# Reaching a wanted volume per atom in LaCuSO (P4/nmm) by adjusting the biaxial strain in the (110) plane

For LaCuSO (P4/nmm), we look for the biaxial strain in the (110) plane that brings the volume per atom to 17.22 Å³, allowing a deviation of 0.02 Å³, and we do so by running PBE calculations in VASP 6.6.1. Here the choice is limited: a run can be performed at 0, +0.5, +1 and +1.5 %, and at no other setting.

We begin at 0 %, where the calculation yields 17.07 Å³.

So far the result is too low. Physics tells us that stretching a crystal usually gives it more volume, and following that hint we move to +0.5 %, where the value comes out at 17.17 Å³.

Going on in the same direction, to +1 %, because the last step did not go far enough, we obtain 17.28 Å³.

The target of 17.22 Å³ falls between the results for +0.5 % and +1 %, two adjacent settings, and neither is close enough to count. We therefore report the closer one, +0.5 %, with 17.17 Å³, and note that a linear estimate puts the target at about +0.73 %.

All of the runs described above appear in the table below, which keeps them in the order in which they were made.

```
strain (%)  volume per atom (Å³)
0                          17.07
0.5                        17.17
1                          17.28
```